**Elastic constant C12 across crystals of space group P-62m: finding a match to the target**

Among 11 crystals of space group P-62m, I looked for one with an elastic constant C12 of 79.61 GPa (within 6.00 GPa), calculating the candidates one after another with MACE-MPA-0 in MACE.

Here are the values of mean nearest-neighbour distance for the candidates, all from earlier calculations:

```
candidate  mean nearest-neighbour distance (Å)
ThZnIr                                   2.803
Hf3As2S3                                 2.582
PdWGe                                    2.526
Hf3Sb2S3                                 2.626
Ta6As5P                                  2.582
VGaP                                     2.493
Ni6BC2                                   2.007
Hf3Bi2S3                                 2.654
LaInAu                                   3.043
HfRuB                                    2.422
Hf3P2S3                                  2.550
```

For crystals of space group P-62m, earlier results show that the elastic constant C12 is mostly lower where the mean nearest-neighbour distance is larger, so the search follows that trend. The first candidate is PdWGe, and its elastic constant C12 comes out at 201.74 GPa. Being too high, this calls for a candidate with a mean nearest-neighbour distance that is larger. Hf3Sb2S3, at 2.626 Å, gives 62.43 GPa. The result is too low, so a crystal whose mean nearest-neighbour distance is smaller comes next. That is Hf3As2S3 (2.582 Å), which gives 82.34 GPa. This is the one we were after, which ends the search after three runs.